The question here: at what pressure does the mean nearest-neighbour distance of AlCuPt (I4mm) reach 2.55 Å, within 0.01 Å? We answer it with PBEsol calculations in VASP 6.6.1. Keep in mind that the runs are limited to 0, 3, 6 and 9 GPa.

We start at 0 GPa and get 2.57 Å.

The current value is too high. From physics, pressure usually brings the atoms closer together, so the search moves on to 3 GPa. The result is 2.55 Å.

This lands close enough to 2.55 Å, and we stop.